Locating a crystal of a given formation energy among crystals that contain tantalum

Among 8 crystals that contain tantalum, we look for a formation energy of -0.6992 eV/atom, within 0.0400 eV/atom, and run r2SCAN in GPAW 26.7.0 on one candidate at a time.

Previous calculations supply the mean nearest-neighbour distance for each candidate, listed here.

\begin{tabular}{lr}
\hline
candidate & mean nearest-neighbour distance (Å) \\
\hline
TaNbW2 (Pmmm) & 2.788 \\
TiTaSi (P3\_212) & 2.711 \\
Ta3Nb5 (Pmmm) & 2.848 \\
LaTaO4 (Cmmm) & 2.052 \\
TaGe2 (I4/mmm) & 2.763 \\
TiTaAl5W (P4/mmm) & 2.769 \\
HfTa2Si6 (C222) & 2.591 \\
TaNbP2 (Pmm2) & 2.539 \\
\hline
\end{tabular}

Earlier results for crystals that contain tantalum show that those with a larger mean nearest-neighbour distance mostly have a higher formation energy. This guides the choice of candidates.

The search starts with TiTaAl5W and yields -0.2549 eV/atom. The result exceeds the target. We therefore pick HfTa2Si6, whose mean nearest-neighbour distance is smaller at 2.591 Å, and obtain -0.4625 eV/atom. Too high. The next candidate, TaNbP2, has a smaller mean nearest-neighbour distance (2.539 Å) and yields -1.0712 eV/atom. The screening stops at this point. For the target of -0.6992 eV/atom, the results so far and the guiding rule call for a mean nearest-neighbour distance between 2.539 Å and 2.591 Å. None of the candidates still untried lies in that interval. Of the crystals computed, HfTa2Si6 comes closest, with -0.4625 eV/atom.